# Locating a chosen band gap among crystals that contain magnesium

Which of 11 crystals that contain magnesium has a band gap of 1.26 eV, within 0.20 eV? To find out, the band gap is calculated with LDA in SIESTA for one candidate at a time.

Each candidate has a formation energy known from earlier calculations. These values appear in the following table.

| candidate | formation energy (eV/atom) |
|---|---|
| MgZnS2 (P3m1) | -1.192 |
| MgHgTeSe (R3m) | -0.624 |
| MgSnI2O2 (Pmm2) | -1.843 |
| MgO (rock salt) | -3.146 |
| MgSnTeSe (P-6m2) | -0.370 |
| MgSiP2 (Pna2_1) | -0.409 |
| Mg2SeS (Ima2) | -1.391 |
| MgSnO3 (R32) | -2.389 |
| KMgHBr2 (Pmmm) | -1.494 |
| Mg2Zn4Se5S (P3m1) | -0.817 |
| MgZnAl4S8 (F-43m) | -1.315 |

Within crystals that contain magnesium, earlier results show the band gap mostly falling as the formation energy rises, so that a higher formation energy points to a smaller band gap. This guides the selection. The first candidate is MgHgTeSe, whose band gap comes out at 0.34 eV. The result lies below the target. The next candidate therefore has a lower formation energy, namely MgZnS2 at -1.192 eV/atom, and gives 2.57 eV. A straight line through the last two results puts the target at a formation energy of about -0.858 eV/atom. Of the crystals left, Mg2Zn4Se5S comes nearest, at -0.817 eV/atom, and gives 1.63 eV. In this case the search yields no crystal that meets the requirement. According to the calculations and the rule that directed the choice of candidates, the formation energy sought lies between -0.817 eV/atom and -0.624 eV/atom. None of the untried crystals has a value there. The closest of the results, 1.63 eV, was obtained for Mg2Zn4Se5S in the course of three runs.